At which biaxial strain in the (001) plane does the volume per atom of Si3N4 (I-43d) reach 9.723 Å³, within 0.009 Å³? I answer this with MACE-MPA-0 calculations in MACE. Runs are possible at -1.5, -1, -0.5 and 0 %, and at no settings outside this list.

The run at −0.5 % comes first and gives 9.703 Å³. The value so far is too low. Since stretching a crystal usually gives it more volume, I moved to 0 %, which gave 9.750 Å³. The search ends without a match. The target of 9.723 Å³ lies between the results for −0.5 % and 0 %, two neighbouring settings, but neither result is within the tolerance. The closest is −0.5 %, with 9.703 Å³. A straight line between the two results reaches the target at about −0.29 %.